In this part we want to find the pressure at which the volume per atom of RuSn2 (I4/mcm) reaches 17.56 Å³, within 0.10 Å³. To answer this we ran calculations with PET-MAD-S 1.6 in UPET. Only the settings 0, 5, 10, 15 and 20 GPa were possible for the runs.

The run at 0 GPa comes out at 19.51 Å³.

So far the value is too high. We know that pressure lowers the volume per atom, so the next step was 10 GPa, which gave 18.13 Å³.

A straight line through the last two runs reaches the target at about 14.1 GPa. The nearest setting we can use is 15 GPa, and it gives 17.62 Å³.

This meets the target of 17.56 Å³ within the tolerance, which ends the search.